For Os (hcp), the aim is to find the strain along [11-20] under uniaxial stress at which the uniaxial stress becomes 6.055 GPa, within 1.000 GPa. This was done with PBEsol, using CP2K. Keep in mind that we can run it at -2, -1, +1 and +2 %, and at no other setting.

The first setting tried was -1 %, and it gave -7.232 GPa. The value so far is too low. Since more stretching needs more tensile stress, the next setting belongs on the side that corrects this, so I tried +2 %, which gives 12.511 GPa. Drawing a straight line through the last two results puts the target at roughly +1.0 %. The closest setting I could use was +1 %, and it gave 6.559 GPa. That meets the target within the tolerance, so there was no need to go further. In all, the search used three runs.